# Selecting one of the crystals of space group P-6m2 by mean nearest-neighbour distance

I looked among 15 crystals of space group P-6m2 for a mean nearest-neighbour distance of 2.25 Å, within 0.03 Å. The mean nearest-neighbour distance was calculated for one candidate after another, with LDA in CP2K.

The table below gives the known mean atomic mass of every candidate.

| candidate | mean atomic mass (u) |
|---|---|
| Cd4As2Se | 96.92 |
| Mg2MoBrN2 | 42.08 |
| AlB3Sb4 | 68.31 |
| Zr2GeO3 | 50.51 |
| Na6SeC | 28.62 |
| Zn2PF | 45.18 |
| AlB5N6 | 13.76 |
| Zr2PbO3 | 72.94 |
| MgSiN2 | 20.10 |
| Mo2TeSe3 | 92.74 |
| MoPBr | 68.94 |
| MgZnO2 | 30.42 |
| VTeSe | 85.84 |
| AlGaIn2O6 | 42.23 |
| TiMoS4 | 45.34 |

Among crystals of space group P-6m2, earlier results show that those with a higher mean atomic mass mostly have a larger mean nearest-neighbour distance. I used this to guide the choice. My first calculation was for Mo2TeSe3. The result is 2.55 Å. Since the result is too high, the next candidate has a lower mean atomic mass. I chose AlB3Sb4 (68.31 u), which gives 2.33 Å. The linear estimate from the last two results is a mean atomic mass of about 59.43 u. Among the remaining crystals, Zr2GeO3 with 50.51 u is nearest, and its result is 2.26 Å. This crystal meets the target of 2.25 Å, and I ended the search here.